A worked search: band gap across crystals of space group P3m1

In this example we search 15 crystals of space group P3m1 for one with a band gap of 2.318 eV, within 0.090 eV. Each candidate's band gap is calculated in turn with HSE06 in VASP 6.6.1. A separate method, PBE+D3(BJ), was used to relax the crystal structures before these calculations were run. We can make use of the mean atomic mass, which is known for every candidate and given in this table.

| candidate | mean atomic mass (u) |
|---|---|
| Be2BiBr | 77 |
| Be2BiI | 88 |
| Ga3InTeSe3 | 86 |
| GaAgSeS | 72 |
| Be2BiCl | 66 |
| Ga4Te2SeS | 81 |
| ScInO3 | 42 |
| Mo4TeSeS6 | 65 |
| Be2PI | 44 |
| ZnHgAsI | 117 |
| SrGeCO | 47 |
| TiSn3SeS7 | 59 |
| TiPI | 69 |
| Mo2Te2SeS | 93 |
| HfPt2Te5Se | 143 |

A helpful pattern from earlier results on crystals of space group P3m1 is that a higher mean atomic mass usually comes with a smaller band gap. We follow it when choosing.

The first candidate is Mo2Te2SeS. Its band gap comes out as 0.825 eV. The result is below the target, so the next candidate should have a lower mean atomic mass. We choose Be2PI, with 44 u, and get 2.316 eV. This lies within the tolerance, so we have found our crystal after two runs.